### Search among films that contain silicon for a specified ionisation energy

This section describes a search among 11 films that contain silicon for an ionisation energy of 4.651 eV (tolerance 0.100 eV). Candidates were calculated sequentially with r2SCAN in the unnamed plane-wave code.

Each candidate's band gap is already known from earlier calculations, and the values are tabulated as follows.

| candidate | crystal structure | film | band gap (eV) |
|---|---|---|---|
| MgSiP2(110) | I-42d | 8.1 Å | 1.3 |
| Sr2HfSiO6(110) | Fm-3m | 5.5 Å | 2.0 |
| Si5C(100) | I-4m2 | 7.1 Å, H-capped | 0.4 |
| LaCoSi(100) | P4/nmm | 4.0 Å | 0.4 |
| Si2N2O(010) | Cmc2_1 | 11.0 Å | 3.7 |
| KAgSiO3(001) | C2/c | 10.0 Å | 2.5 |
| TiSiO4(100) | Cmmm | 6.3 Å | 3.6 |
| SiGeN2O(100) | P2_1 | 4.8 Å | 3.3 |
| Si2GeSn(11-20) | R3m | 10.3 Å, H-capped | 1.3 |
| Y2Si2O7(110) | C2/m | 10.8 Å | 4.9 |
| Si2Ge3Sn(11-20) | P3m1 | 8.0 Å, H-capped | 1.4 |

Earlier results for films that contain silicon show that those with a larger band gap mostly have a higher ionisation energy, and this trend was used to guide the choice of candidates. Starting with TiSiO4(100), the calculated ionisation energy is 8.141 eV. As the result exceeds the target, we turned to LaCoSi(100), whose band gap is smaller (0.4 eV). The calculated value is 3.009 eV. From the last two results, a linear estimate gives a band gap of approximately 1.4 eV. Among the candidates not yet calculated, Si2Ge3Sn(11-20) (1.4 eV) is nearest, and its value is 4.667 eV. Its value matches the target of 4.651 eV within the tolerance, so this is the crystal being looked for.